The question here is which thickness of a film with (110) faces gives AlP (zinc blende) a surface energy of 0.957 J/m², to within 0.001 J/m². Calculations with PBE, run in SIESTA, are used to answer it. Calculations are available only at the following settings: 3.9, 7.8, 11.7 and 15.6 Å.

Starting at 15.6 Å, the result is 0.960 J/m².
The value obtained at the extreme setting used first is too high. This leaves only the settings on one side to be examined, beginning with 7.8 Å, for which the calculation gives 0.945 J/m².
Since the results at 7.8 Å and 15.6 Å bracket the target, 11.7 Å is chosen in between and yields 0.957 J/m².
That is within the tolerance, and no further run is needed.